This part of the work searches over strain along [001] under uniaxial stress for Ba2NbBiO6 (Pmm2) until its transverse strain matches -0.66 % to within 0.06 %, using PBEsol calculations in VASP 6.6.1. Only -2, -1, +1 and +2 % are open to us as settings for the runs.

The first run, at -1 %, gives 0.32 %. So far the result is too high. Since a crystal that is stretched in one direction usually shrinks across it, we moved to +1 % next, and that gave -0.32 %. Following a straight line through the last two runs, the target should be near +2.1 %. At +2 %, the nearest setting available, we get -0.65 %. At +2 % we get -0.65 %, close enough to -0.66 %, and the search ends after three runs.